Which of 12 tin-doped crystals reaches a substitution energy of 1.96 eV, within 0.20 eV? Candidates are calculated one after another with PBE in VASP. For each candidate, the distance to the site's neighbours is available from earlier calculations. The values are as follows.

| candidate | crystal structure | defect | mean distance to neighbours (Å) |
|---|---|---|---|
| InAgSe2 | I-42d | Sn-doped, cell of 32 atoms | 2.7182 |
| ZnAl4Pd | I422 | Sn-doped, cell of 24 atoms | 2.8022 |
| Sc4Se3S3 | – | Sn-doped, sheet, cell of 20 atoms | 2.8277 |
| Al6Sb2As3P | Cm | Sn-doped, cell of 24 atoms | 2.6216 |
| LuAl2BiO6 | R3 | Sn-doped, cell of 40 atoms | 2.3075 |
| Ga3Te4 | Fd-3m | Sn-doped, cell of 28 atoms | 3.0661 |
| Ti2Ga | P6_3/mmc | Sn-doped, cell of 36 atoms | 2.8833 |
| GaInCu2O4 | P-3m1 | Sn-doped, cell of 32 atoms | 2.1781 |
| Ta | bcc | Sn-doped, cell of 32 atoms | 2.9432 |
| Al3SbAs2 | P3m1 | Sn-doped, cell of 24 atoms | 2.6373 |
| AlGaO3 | R32 | Sn-doped, cell of 40 atoms | 2.1750 |
| BaTiO3 | R3m | Sn-doped, cell of 35 atoms | 2.0784 |

Earlier results for tin-doped crystals show that those with a larger distance to the site's neighbours mostly have a lower substitution energy. This guides the choice of the next candidate. Starting with Sn-doped Ta, the calculated substitution energy is 0.05 eV. The result is below target. Next is Sn-doped Al6Sb2As3P, with a smaller distance to the site's neighbours of 2.6216 Å, giving 1.98 eV. That meets the target within the tolerance. This crystal is the one sought, and the search ends here.